At which pressure does the band gap of Al3Ga5As8 (Cm) come to 2.068 eV, within 0.005 eV? Calculations with TASK in GPAW are used to answer this. The crystal structures had been relaxed with r2SCAN before these calculations. Runs are possible at 0, 2, 4 and 8 GPa only, so the answer has to be one of these settings.

A first run is made at 4 GPa and gives 2.056 eV. The result lies below the target. To find out which way to move, the next run is made at 0 GPa, which gives 1.895 eV. The last step went the wrong way, so the next run is at 8 GPa, on the other side. It gives 2.068 eV. With this value inside the tolerance, the search stops after three runs.